## Search over strain along [11-20] under uniaxial stress for a chosen density of WMoSe4 (P-3m1)

Which strain along [11-20] under uniaxial stress brings the density of WMoSe4 (P-3m1) to 8.381 g/cm³, give or take 0.004 g/cm³? The answer comes from PBE+D3(BJ) calculations in VASP. Results are available for -1.5, -1, -0.5 and 0 %, and nowhere in between.

First, at 0 %: 8.325 g/cm³.

It is known that stretching a crystal usually lowers its density. With the current value too low, the next setting is -1 %, and it gives 8.380 g/cm³.

This is within the tolerance, so the search ends here.